### Searching crystals of space group R3m for a wanted minimum direct gap

Here we ask which of 10 crystals of space group R3m comes within 0.1 eV of a minimum direct gap of 1.5 eV. Calculations with r2SCAN+D3(BJ)-ATM in the unnamed plane-wave code are run for one candidate after another.

The table below lists the mean atomic mass of each candidate, which is already known.

```
candidate    mean atomic mass (u)
ZnCdSe2                     83.93
MgZnO2                      30.42
ZnAlInO4                    38.74
InSe                        96.90
GaInSe2                     85.62
YSc2In2N5                   47.85
BaTiO3                      46.64
Al2GaIn2Sb5                 96.21
Al2GaIn2P5                  50.82
RbBrO3                      42.67
```

Among crystals of space group R3m, a higher mean atomic mass usually goes with a smaller minimum direct gap, according to earlier results. This helps us decide which candidate to try next.

Our first calculation is for InSe, with a result of 0.8 eV.

The value lies below the target, so we turn to ZnCdSe2, whose mean atomic mass of 83.93 u is lower. It comes out at 1.2 eV.

We are too low, which points to a crystal with a lower mean atomic mass. With 50.82 u, Al2GaIn2P5 fits, and it gives 1.5 eV.

With that, this crystal meets the target of 1.5 eV, and no further candidates need checking.